Al2GaAs2P (Cm): setting the lattice parameter c by share of P replaced by Te

Goal: find the share of P replaced by Te at which Al2GaAs2P (Cm) has a lattice parameter c of 5.638 Å within 0.003 Å, using r2SCAN+D3(BJ)-ATM calculations in the unnamed plane-wave code. At settings other than 0, 11.11, 16.67 and 25 %, no runs can be done.

At 16.67 %, the first run gives 5.600 Å.

Since the value is too low and a single run cannot tell the direction, 25 % is tried next, giving 5.636 Å.

This falls within the tolerance, so the search for 5.638 Å ends with two runs.